Adjusting pressure to reach a chosen maximum zone-centre phonon frequency without LO shift in NbFeSb (half-Heusler)

For NbFeSb (half-Heusler), I searched for the pressure that brings the maximum zone-centre phonon frequency without LO shift to 301 cm⁻¹ ± 2 cm⁻¹. All runs used PBEsol in VASP. My runs are restricted to a fixed set of settings, namely 0, 3, 6 and 12 GPa.

Starting point: 0 GPa, result 271 cm⁻¹. I started at the end of the available range and got a value that was too low. That leaves only the settings on one side, and I continued with 6 GPa, which gave 287 cm⁻¹. The linear estimate from the two latest runs is 11.2 GPa. Taking the nearest setting, 12 GPa, I obtained 301 cm⁻¹. The result lies within the tolerance of the target, so no further runs are needed.